**Selection of a crystal with a given shear modulus from a set of crystals of space group R3m that contain nitrogen**

Calculations with PBEsol in the unnamed code are used to find, among 11 crystals of space group R3m that contain nitrogen, a crystal whose shear modulus equals 122 GPa to within 3 GPa. Only one candidate is calculated at a time. Values of formation energy from earlier calculations are given below for all candidates.

| candidate | formation energy (eV/atom) |
|---|---|
| InBPN | -0.212 |
| AlGa4N5 | -0.752 |
| Sc3GaInN5 | -1.198 |
| NbRuCN | -0.338 |
| LiCSN | -0.336 |
| Y2ScInN4 | -1.361 |
| Ti2SiN | -1.349 |
| TaMoN | -0.604 |
| HfTiN2 | -1.522 |
| ZrTi2NbN4 | -1.715 |
| AlIn4N5 | -0.210 |

Among crystals of space group R3m that contain nitrogen, earlier results indicate that the shear modulus is mostly lower where the formation energy is higher. This trend was used in selecting candidates. The calculation for ZrTi2NbN4, chosen as the first candidate, gives 172 GPa. With the result above the target, Sc3GaInN5 is selected next for its higher formation energy of -1.198 eV/atom. This yields 111 GPa. Based on a straight line through the last two values, the target lies at a formation energy of approximately -1.291 eV/atom. The closest candidate not yet calculated is Ti2SiN, at -1.349 eV/atom, and its result is 124 GPa. As this value lies within the tolerance of the target, the search among the crystals was concluded with this candidate.